Searching among crystals of two elements for a target maximum zone-centre phonon frequency without LO shift

Which of these 9 crystals of two elements has a maximum zone-centre phonon frequency without LO shift of 462.8 cm⁻¹, give or take 10.0 cm⁻¹? We work through them one by one with PBEsol runs in Quantum ESPRESSO 7.5.

Here is the mean atomic mass for every candidate, known before the search:

```
candidate,structure,mean atomic mass (u)
CO2,P3_121,14.7
Zr3Hg,Pm-3n,118.6
NiP2,C2/c,40.2
SrIr2,cubic Laves,157.4
CdF2,P6_222,50.1
VPt,P4/mmm,123.0
TiSi,Cmmm,38.0
Zr3Hf,Cu3Au type,113.0
CaS2,Immm,34.7
```

Among crystals of two elements, a higher mean atomic mass mostly goes with a lower maximum zone-centre phonon frequency without LO shift in earlier results. We use that to guide the choice.

We started with TiSi. Its maximum zone-centre phonon frequency without LO shift comes out at 364.6 cm⁻¹. Too low, so we chose CO2, with a lower mean atomic mass of 14.7 u. It gives 1174.2 cm⁻¹. Drawing a straight line through the two latest points suggests a mean atomic mass near 35.2 u. So next is CaS2 (34.7 u): 459.0 cm⁻¹. This is the crystal we were looking for, found after three runs.